At which pressure does the mean nearest-neighbour distance of HfTiN2 (Pmmn) reach 2.1717 Å, within 0.0006 Å? Calculations with PBE in VASP answer this. Each candidate setting must come from this list: 0, 1.5, 3 and 4.5 GPa.

Starting at 0 GPa, we get 2.1845 Å. So far the result is too high, and physics points the way: pressure usually brings the atoms closer together. The search therefore tries 1.5 GPa and obtains 2.1801 Å. A linear estimate from the last two results points to about 4.4 GPa. We run the closest setting, 4.5 GPa, and get 2.1717 Å. This one is within the tolerance, and the search finishes.